**Finding a crystal with a target shear modulus among crystals that contain scandium**

Suppose we need a shear modulus of 38.22 GPa, within 4.00 GPa, and have 11 crystals that contain scandium to choose from. Using PET-OMat-S in UPET 0.3.1, we calculate the shear modulus of one candidate after another.

The table below lists the mean nearest-neighbour distance of every candidate, taken from earlier calculations.

| candidate | structure | mean nearest-neighbour distance (Å) |
|---|---|---|
| La3ScAg4 | Im-3m | 3.2438 |
| Sc2Au2GeSn | P-4m2 | 2.7618 |
| Sc3BBi | Pm-3m | 2.5399 |
| ScTiN2 | P4mm | 2.1416 |
| YScGaN3 | Cmmm | 2.1737 |
| LuScGaAu | F-43m | 3.0025 |
| ScIn5N6 | P31m | 2.1541 |
| Ba4Y2ScAlSe10 | Cm | 2.7748 |
| Sc2AlGaN4 | Pm | 1.9698 |
| ScGaInN3 | P3m1 | 2.2303 |
| Y3Sc2InN6 | P2/m | 2.3324 |

In earlier results for crystals that contain scandium, the shear modulus mostly falls as the mean nearest-neighbour distance rises, so a larger mean nearest-neighbour distance points to a lower shear modulus. This guides our choice.

The first candidate is ScGaInN3, with a shear modulus of 83.61 GPa. To come down, we choose Sc3BBi, whose mean nearest-neighbour distance is larger, at 2.5399 Å. Its result is 62.31 GPa. Fitting a straight line to the last two points suggests a mean nearest-neighbour distance of about 2.8901 Å. The candidate closest to that is LuScGaAu (3.0025 Å): 27.99 GPa. The last two results give a linear estimate of about 2.8646 Å for the mean nearest-neighbour distance. Of the remaining crystals, Ba4Y2ScAlSe10, at 2.7748 Å, is nearest, and it gives 15.88 GPa. This is a step in the wrong direction: Ba4Y2ScAlSe10 breaks the rule of thumb. More than mean nearest-neighbour distance matters here, and we keep looking. Since the value is too low, the next candidate has a smaller mean nearest-neighbour distance: Sc2Au2GeSn with 2.7618 Å, giving 37.55 GPa. So this is the crystal we wanted, found after five runs.